**Adjusting biaxial strain in the (110) plane to reach a chosen strain normal to the plane for Ge4SnTe2Se3 (I4mm)**

For Ge4SnTe2Se3 (I4mm), at which biaxial strain in the (110) plane does the strain normal to the plane come to 0.148 % within 0.030 %? This is settled by MACE-MPA-0 calculations in MACE 0.3.16. Runs can only be done at -2, -1, +1 and +2 %. Nothing in between is available.

The first run, at +1 %, gives -0.162 %.

-1 % was chosen next because a crystal that is stretched in a plane usually gets thinner across it and the last value was too low. It comes out at 0.160 %. This meets the target of 0.148 % to within the tolerance, and the search ends.